Which biaxial strain in the (100) plane gives HgCl (I4/mmm) a minimum direct gap of 3.43 eV, within 0.02 eV? Runs with r2SCAN+D3(BJ) in VASP settle it. No setting other than -2, -1, 0, +1 and +2 % can be run.

At 0 %, the first result is 3.34 eV.

Too low. With a single point the direction is unknown, so we try -1 %, which gives 3.43 eV. That meets the target 3.43 eV within the tolerance. Search complete after two runs.